The search covers 10 crystals of space group R-3m and looks for a longitudinal speed of sound of 3.62 km/s within 0.05 km/s. Each candidate is calculated in turn with LDA in SIESTA 5.4.2.

Candidates and their known mean atomic mass:

| candidate | mean atomic mass (u) |
|---|---|
| MgPbSe2 | 97.4 |
| Sb | 121.8 |
| SrPbSe2 | 113.2 |
| HgSnS2 | 95.9 |
| CaPbSe2 | 101.3 |
| InAuO2 | 85.9 |
| CsCd4P3 | 84.4 |
| LiCu3O2 | 38.3 |
| SrSi2 | 47.9 |
| Ti3Pb2S2 | 88.9 |

Within crystals of space group R-3m, candidates with a higher mean atomic mass have mostly shown a lower longitudinal speed of sound in earlier results, which directs the selection. The search starts with SrSi2, whose longitudinal speed of sound comes out as 5.84 km/s. To lower the result, Sb is tried, with a higher mean atomic mass of 121.8 u. It gives 3.64 km/s. This crystal is the one sought, and the search ends.